# Elastic constant C12 as the selection criterion among crystals of the CsCl type

The aim was to find which of 12 crystals of the CsCl type had an elastic constant C12 of 103.05 GPa, within 6.00 GPa. The elastic constant C12 was calculated for one candidate at a time with optB88-vdW in SIESTA. Each candidate's volume per atom, as obtained in earlier calculations, is given in the following table.

| candidate | volume per atom (Å³) |
|---|---|
| LaAg | 27.34 |
| NiSn | 16.34 |
| AlCo | 11.73 |
| ZnNi | 11.90 |
| TiRu | 14.66 |
| LaIn | 31.02 |
| LaMg | 30.69 |
| MgAg | 18.33 |
| AlRu | 13.79 |
| TiPt | 16.04 |
| LaCd | 29.66 |
| LiMg | 20.19 |

The search drew on earlier results for crystals of the CsCl type, in which a larger volume per atom mostly coincided with a lower elastic constant C12.

The first candidate was LaMg, with a calculated elastic constant C12 of 28.28 GPa.

Too low. A smaller volume per atom was sought, and MgAg, at 18.33 Å³, gave 55.26 GPa.

Below target, so the search moved to a smaller volume per atom: ZnNi (11.90 Å³) gave 168.40 GPa.

A straight line through the two latest results set the target near a volume per atom of 15.61 Å³, so TiPt, at 16.04 Å³, was calculated next. It gave 208.62 GPa.

The rule of thumb failed for TiPt, whose result lay further from the target. The volume per atom was therefore not the whole story, and the search proceeded. Since the value exceeded the target, NiSn was chosen for its larger volume per atom of 16.34 Å³. Its result was 105.94 GPa.

This crystal met the target, so the search stopped here.